We want to find the pressure at which In8WSe6S (P3m1) has a lattice parameter c of 32.504 Å, allowing a tolerance of 0.030 Å. The calculations use rVV10 in the unnamed plane-wave code. The calculations are restricted to the following settings: 0, 0.5, 1 and 1.5 GPa.

Starting at 0 GPa, we obtain 32.962 Å. With the value too high, the choice of the next setting follows from the fact that pressure usually shortens the lattice parameters. Accordingly, 0.5 GPa is tried next, and it yields 32.763 Å.

A straight line through the last two runs reaches the target at about 1.15 GPa. The nearest available setting is 1 GPa, which gives 32.578 Å. The change was in the right direction but too small, so we go on to 1.5 GPa and obtain 32.433 Å. The search ends without a setting inside the tolerance. The target of 32.504 Å falls between the results for 1 GPa and 1.5 GPa, which are adjacent among the available settings, yet both miss it. 1.5 GPa comes closest, with 32.433 Å. Interpolating linearly between the two gives an estimate of about 1.26 GPa.